### Crystals that contain gallium screened for a wanted band gap

We searched 13 crystals that contain gallium for one with a band gap of 0.6 eV, within 0.1 eV. Each candidate was calculated in turn with LDA (VWN) in FLEUR. We took the structures from earlier relaxations with PBEsol.

The table gives the mean atomic mass, known beforehand for all candidates.

```json
[
  {"candidate": "GaB2As2P", "structure": "P3m1", "mean atomic mass (u)": 45},
  {"candidate": "Sc4AlGaN6", "structure": "C2/m", "mean atomic mass (u)": 30},
  {"candidate": "Ti2Ga", "structure": "P6_3/mmc", "mean atomic mass (u)": 55},
  {"candidate": "GaN", "structure": "zinc blende", "mean atomic mass (u)": 42},
  {"candidate": "GaBP2", "structure": "P-4m2", "mean atomic mass (u)": 36},
  {"candidate": "GaInSb2", "structure": "P-4m2", "mean atomic mass (u)": 107},
  {"candidate": "GaCu6Si", "structure": "Pmm2", "mean atomic mass (u)": 60},
  {"candidate": "La2GaInO6", "structure": "R-3", "mean atomic mass (u)": 56},
  {"candidate": "Al2GaAs3", "structure": "I-4m2", "mean atomic mass (u)": 58},
  {"candidate": "ScGa3", "structure": "Cu3Au type", "mean atomic mass (u)": 64},
  {"candidate": "Ga2SbAs", "structure": "P-4m2", "mean atomic mass (u)": 84},
  {"candidate": "Sc3GaN4", "structure": "Pmmm", "mean atomic mass (u)": 33},
  {"candidate": "Al3GaP4", "structure": "P-43m", "mean atomic mass (u)": 34}
]
```

For crystals that contain gallium, earlier results show that the band gap is mostly smaller where the mean atomic mass is higher. The search made use of this.

1. Sc3GaN4 was calculated first. It gives 0.4 eV.
2. To raise the result, we chose Sc4AlGaN6, whose mean atomic mass is lower (30 u). This gives 0.6 eV.

Its value matches 0.6 eV within the tolerance, so this crystal is the one we looked for.